Finding the biaxial strain in the (001) plane that gives PtSn3Se8 (C2/m) a chosen density

The task is to find the biaxial strain in the (001) plane at which PtSn3Se8 (C2/m) has a density of 6.366 g/cm³, within 0.010 g/cm³, using rev-vdW-DF2 in CP2K. Calculations are available only at -1, -0.5, 0, +0.5 and +1 %.

The first run, at 0 %, gives 6.412 g/cm³. So far the result is too high, and stretching a crystal usually lowers its density. The search therefore continues with +0.5 %, giving 6.363 g/cm³. The search therefore ends, since the result is within the tolerance. Interpolating between the runs gives about +0.469 % for exactly 6.366 g/cm³.